Using VASP with r2SCAN, I determine which of 17 crystals that contain barium has a minimum direct gap of 3.68 eV, to within 0.20 eV, by calculating one candidate after another.

From earlier calculations I already have the mean nearest-neighbour distance for every candidate:

| candidate | mean nearest-neighbour distance (Å) |
|---|---|
| Ba4Y2ScInSe10 (Cm) | 2.825 |
| Ba2CaTi3O9 (P-3m1) | 2.135 |
| Ba2CdS3 (Pnma) | 2.757 |
| Ba2CdN2 (I4/mmm) | 2.278 |
| Ba3WS6 (Fm-3m) | 2.689 |
| Ba3GaPO7 (P6_3mc) | 1.875 |
| Ba2AuAs (Heusler) | 3.455 |
| BaHfSi3O9 (P-6c2) | 1.733 |
| Ba3GeSe4 (P4/mmm) | 3.085 |
| Ba3SnO4 (Amm2) | 2.428 |
| KBaNbSnO6 (F-43m) | 2.178 |
| BaSrZrHfO6 (P4/mmm) | 2.238 |
| BaZrAl2O6 (P2_1/c) | 1.869 |
| Ba3WO6 (R-3) | 2.152 |
| Ba2ZrHfO6 (Fm-3m) | 2.258 |
| Ba2HfPbO6 (Fm-3m) | 2.257 |
| BaAgF3 (cubic perovskite) | 2.440 |

I guide the choice by a trend seen in earlier results for crystals that contain barium: those with a larger mean nearest-neighbour distance mostly have a smaller minimum direct gap. Run 1: Ba2CaTi3O9, with a minimum direct gap of 2.43 eV. Too low. The next candidate has a smaller mean nearest-neighbour distance: BaZrAl2O6 (1.869 Å). The result is 4.69 eV. Drawing a straight line through the last two results gives a mean nearest-neighbour distance of about 1.988 Å for the target. Of those left, Ba3GaPO7 is closest, at 1.875 Å. The result is 3.68 eV. The result is close enough to 3.68 eV, so this crystal is my answer.